This section finds the biaxial strain in the (110) plane at which Rh (fcc) has a volume per atom of 14.09 Å³, within 0.04 Å³. The runs use MEAM in LAMMPS. Runs are available only at -2, -1, 0, +1 and +2 %.

At -2 %, the first run gives 13.36 Å³. The next run uses 0 % and gives 13.72 Å³. This choice follows from the last result, which was too low, and from the fact that stretching a crystal usually gives it more volume. By a linear estimate from the last two runs, the target lies at about +2.1 %. The next run is at +2 %, the closest setting. It gives 14.12 Å³. With this, the target is reached. Three runs were needed in total.